Determination of the strain along [111] under uniaxial stress at which CoSi2 (fluorite) reaches a target minimum optical phonon frequency

The question is at which strain along [111] under uniaxial stress the minimum optical phonon frequency of CoSi2 (fluorite) equals 310.2 cm⁻¹, to within 1.0 cm⁻¹. It is answered by PBE calculations carried out in the unnamed code. Runs are available only at the following settings: 0, +1, +2 and +3 %.

First run: setting 0 %, result 324.4 cm⁻¹. The first run used a setting at one end of the available range and gave a value above the target. Only settings on one side remain. The next run uses +1 % and gives 317.7 cm⁻¹. The last two results, joined by a straight line, put the target near +2.1 %. The run is made at +2 %, the closest available setting, and gives 310.2 cm⁻¹. This meets the target within the tolerance, which concludes the search.